Out of 10 crystals that contain bismuth, we look for a crystal whose effective electron mass comes to 0.102 mₑ, allowing 0.010 mₑ. Its effective electron mass is computed candidate by candidate with r2SCAN+rVV10 in VASP. It should be kept in mind that the geometries come from a prior relaxation with r2SCAN+D3(BJ). From earlier calculations, we know the band gap of each candidate. The values are collected in the table below.

```json
[
  {"candidate": "BiBr (C2/m)", "band gap (eV)": 0.829},
  {"candidate": "BiSb3Te2Se4 (Cm)", "band gap (eV)": 0.635},
  {"candidate": "BiI (C2/m)", "band gap (eV)": 0.950},
  {"candidate": "Bi4Sb4Te5SeS6 (Pm)", "band gap (eV)": 0.654},
  {"candidate": "ScBiSb2Te6 (R3m)", "band gap (eV)": 0.695},
  {"candidate": "BiCl (C2/m)", "band gap (eV)": 0.704},
  {"candidate": "Bi5Sb3Se12 (Pm)", "band gap (eV)": 1.081},
  {"candidate": "Bi2As4Te8Se (Cm)", "band gap (eV)": 0.488},
  {"candidate": "Bi6Te7Se2 (C2/m)", "band gap (eV)": 0.733},
  {"candidate": "Bi2Sb2TeSe2S3 (Pm)", "band gap (eV)": 0.527}
]
```

In earlier results for crystals that contain bismuth, a larger band gap has mostly been accompanied by a larger effective electron mass. We use this trend to decide which of the candidates to examine.

We start with Bi5Sb3Se12, for which the calculation gives 0.365 mₑ.

That result is too high, so a crystal with a smaller band gap comes next: Bi2As4Te8Se, whose band gap is 0.488 eV. It gives 0.087 mₑ.

The linear estimate based on the two most recent results is a band gap of about 0.520 eV. Bi2Sb2TeSe2S3 comes closest among the remaining crystals, at 0.527 eV, and gives 0.173 mₑ.

At this point the search comes to an end without finding the crystal it was after. Both the guiding rule and the earlier results indicate a band gap between 0.488 eV and 0.527 eV, but among the candidates not yet tried there is none whose band gap lies between these bounds. The closest of the computed values was that of Bi2As4Te8Se, namely 0.087 mₑ.